The biaxial strain in the (0001) plane required for a set volume per atom in Al3In3PN5 (P3m1)

Problem: find the biaxial strain in the (0001) plane for which the volume per atom of Al3In3PN5 (P3m1) equals 14.211 Å³ within a tolerance of 0.020 Å³. Calculations use PET-MAD-S 1.6 in UPET 0.3.1. Consider only -0.75, 0, +0.75 and +1.5 %, since runs at any other setting are not possible here.

Start with 0 %. The result is 14.348 Å³.
The current result is too high. It is known that stretching a crystal usually gives it more volume. The search therefore moves to −0.75 %, which gives 14.209 Å³.
This lies within the tolerance, and the search ends.